**Tuning the maximum zone-centre phonon frequency without LO shift of GeSnO2 (P4/nmm) through the biaxial strain in the (001) plane**

Calculations with rVV10 in the unnamed code are used to find the biaxial strain in the (001) plane at which the maximum zone-centre phonon frequency without LO shift of GeSnO2 (P4/nmm) comes to 520.07 cm⁻¹, within 1.00 cm⁻¹. The available runs cover -1.5, -0.75, 0, +0.75 and +1.5 % and nothing in between.

The search opens at 0 %, where the result is 505.71 cm⁻¹. The result lies below the target, and one run cannot tell whether to raise or lower the setting. A second run at +1.5 % probes this and gives 491.15 cm⁻¹. Treating the change between the last two runs as linear, we expect the target near −1.48 %. The run at −1.5 %, the nearest available, gives 520.52 cm⁻¹. This lies close enough to the target to end the search.